Here we have 11 crystals that contain tin, and we want the one whose volume per atom is 17.589 Å³, give or take 0.200 Å³. The volume per atom of each candidate gets calculated with MACE-MPA-0 in MACE, one after the other. For every candidate, we already know the mean atomic mass, listed here:

```
candidate           mean atomic mass (u)
HfSiSn2O8 (Cmmm)                    47.7
AgPd2Sn (P4/mmm)                   109.9
Ni3Sn (Fm-3m)                       73.7
SrZr2SnO6 (P4/mmm)                  48.5
Zn4SiGeSn2O12 (R3)                  39.6
Ga2CdSnO6 (P-6m2)                   46.7
ZrSnO4 (I4_1/amd)                   45.7
CaMgSn2O6 (R3)                      39.8
SiSn (P6_3mc)                       73.4
Cu3Au3Sn2 (R-3m)                   127.4
SrHf2SnO6 (P4/mmm)                  65.9
```

Going by earlier results for crystals that contain tin, those whose mean atomic mass is higher mostly have a volume per atom that is larger. That steers the next pick.

1. Starting with Ni3Sn, we get a volume per atom of 12.998 Å³.
2. The result lies below the target. The next candidate therefore has a higher mean atomic mass, namely AgPd2Sn at 109.9 u, and gives 17.502 Å³.

So the search is over, since this crystal is the one being looked for.